At which biaxial strain in the (10-10) plane does the mean nearest-neighbour distance of Cd6SeS5 (P3m1) come to 2.518 Å, give or take 0.001 Å? We answer this with Stillinger-Weber runs in LAMMPS. The available settings are limited to -0.8, 0, +0.8 and +1.6 %, and the answer must be sought among these.

We started at 0 % and got 2.531 Å. The value so far is too high. Since stretching a crystal usually moves its atoms apart, the next run uses -0.8 %, which gives 2.517 Å.

That matches 2.518 Å within the tolerance. Search finished. For the record, interpolation between runs puts exactly 2.518 Å at about -0.743 %.